### Screening cadmium-doped crystals for a given value of substitution energy

One candidate at a time, PBE calculations in the unnamed plane-wave code give the substitution energy of 14 cadmium-doped crystals, with the aim of reaching 7.4 eV within 0.1 eV.

Earlier calculations give the following distance to the site's neighbours for each of the candidates.

\begin{tabular}{lrrr}
\hline
candidate & crystal structure & defect & mean distance to neighbours (Å) \\
\hline
BaCaSb4 & Pm & Cd-doped, cell of 24 atoms & 2.948 \\
Al2GaInAsP3 & Cm & Cd-doped, cell of 48 atoms & 2.563 \\
Al4In4Sb3AsP4 & R3m & Cd-doped, cell of 32 atoms & 2.633 \\
AlTlAsP & R3m & Cd-doped, cell of 32 atoms & 2.565 \\
Sc3In2N5 & C2/m & Cd-doped, cell of 30 atoms & 2.395 \\
MnZn & CsCl type & Cd-doped, cell of 32 atoms & 2.713 \\
KFeTe2 & C2/c & Cd-doped, +3\% biaxial strain in the (010) plane, cell of 32 atoms & 2.830 \\
ScGaO3 & Cm & Cd-doped, cell of 30 atoms & 2.335 \\
Li2Mg & Cmcm & Cd-doped, cell of 36 atoms & 3.134 \\
InCuSe2 & I-42d & Cd-doped, cell of 32 atoms & 2.670 \\
AgSe & zinc blende & Cd-doped, cell of 32 atoms & 2.674 \\
In2Ni3S2 & R-3m & Cd-doped, cell of 28 atoms & 2.812 \\
AlGa2In2Sb5 & R3m & Cd-doped, cell of 40 atoms & 2.812 \\
MnS & R-3m & Cd-doped, cell of 28 atoms & 2.675 \\
\hline
\end{tabular}

Since earlier results for cadmium-doped crystals show that those with a larger distance to the site's neighbours mostly have a lower substitution energy, the distance to the site's neighbours of each candidate offered a guide to where its substitution energy would lie. The first result is that of Cd-doped AlTlAsP: −0.4 eV. With the value too low, a candidate with a smaller distance to the site's neighbours follows. Cd-doped ScGaO3, whose distance to the site's neighbours is 2.335 Å, gives 7.4 eV. With this, the search has found the crystal it was looking for after two runs.